The question is which of 8 crystals that contain aluminium has an elastic constant C12 of 131 GPa, within 4 GPa. I calculated the elastic constant C12 one candidate at a time with LDA in ABINIT 10.8.3.

Here is the mean nearest-neighbour distance for each candidate, taken from earlier calculations:

```
candidate  structure  mean nearest-neighbour distance (Å)
Al2BAsP2       I-4m2                               2.2115
GaAlN2          R-3m                               2.0341
Al3SbAs2       I-4m2                               2.4833
Al2GaAsP2      I-4m2                               2.3632
ScAl2N3        I-4m2                               1.9225
Al2SbAs        P-4m2                               2.5087
InAlN2          R-3m                               2.1195
ScAlN2          R-3m                               2.0901
```

I chose the next candidate using a trend from earlier results: for crystals that contain aluminium, a larger mean nearest-neighbour distance mostly means a lower elastic constant C12.

The first run, on Al2SbAs, gives 27 GPa. To bring the value up, ScAlN2 is chosen for its smaller mean nearest-neighbour distance (2.0901 Å). Result: 134 GPa. That matches 131 GPa, so this is the crystal I was after, found in two runs.